Which thickness of a film with (11-20) faces gives the wanted electron affinity for AlN (wurtzite)

I look for the thickness of a film with (11-20) faces that gives AlN (wurtzite) an electron affinity of 2.622 eV, within 0.020 eV. Method: revPBE, run in GPAW. The structures were relaxed beforehand with PBEsol. I have no settings other than 4.7, 6.2, 7.8 and 9.4 Å to work with.

Starting point 4.7 Å. Result: 3.088 eV.

I started at one end of the available settings and the value was too high. Every remaining setting lies on one side. With 6.2 Å the value is 2.825 eV.

The last step went the right way, only not far enough. At 9.4 Å the result is 2.625 eV.

This is close enough to 2.622 eV. The search ends after three runs.